For Fe3RuSi4 (R3), we vary the biaxial strain in the (0001) plane until the mean nearest-neighbour distance matches 2.2913 Å within 0.0007 Å. All runs use PET-OMat-S in UPET. The available settings are limited to -1, -0.5, 0, +0.5 and +1 %.

A first run at 0 % gives a value of 2.2946 Å. We know that stretching a crystal usually moves its atoms apart. As the present value is too high, the search continues with -1 % and obtains 2.2875 Å. The last two runs define a straight line that meets the target at about -0.46 %. We therefore calculate at -0.5 %, the nearest option, which gives 2.2909 Å. This lies within the tolerance of the target, and the search ends here.